# Matching a wanted electron affinity within a set of films that contain iodine

We search 12 films that contain iodine for an electron affinity of 2.25 eV, within 0.10 eV, running PBEsol in Quantum ESPRESSO for one candidate at a time. For each candidate, the mean nearest-neighbour distance from earlier calculations is listed here.

```
candidate        crystal structure                     film  mean nearest-neighbour distance (Å)
PtI2(010)                   P2_1/c                   17.0 Å                               2.5822
BaSrI2F2(11-20)               R-3m                    6.4 Å                               2.8203
RbI(001)                         –   8 Å, Rb at the surface                               3.5570
AgIO4(100)                   I-42m                   10.4 Å                               1.8870
NaI(001)                 rock salt                   12.8 Å                               3.1625
CaICl(111)                       –    8 Å, I at the surface                               2.9625
CsI(001)                 rock salt                   15.3 Å                               3.7827
BaIF(100)                   P4/nmm                   13.8 Å                               2.9021
Cd2PI(11-20)                   R3m                    8.7 Å                               2.5580
Y3Si2I(11-20)                P-3m1                    4.1 Å                               2.7397
Cs2KI3(001)                      –  10 Å, Cs at the surface                               3.5025
TlI(001)                         –   8 Å, Tl at the surface                               3.1322
```

We choose candidates with one rule in mind: in earlier results for films that contain iodine, those with a larger mean nearest-neighbour distance mostly had a smaller electron affinity. We start with BaIF(100). Its electron affinity comes out as 1.44 eV. Because the result is too low, PtI2(010) is calculated next. Its mean nearest-neighbour distance of 2.5822 Å is smaller, and it yields 5.02 eV. From the last two results, a linear estimate places the target at a mean nearest-neighbour distance of about 2.8297 Å. Among the candidates left, BaSrI2F2(11-20) with 2.8203 Å is nearest. It gives 2.26 eV. The search is complete: BaSrI2F2(11-20) gives 2.26 eV, found in three runs.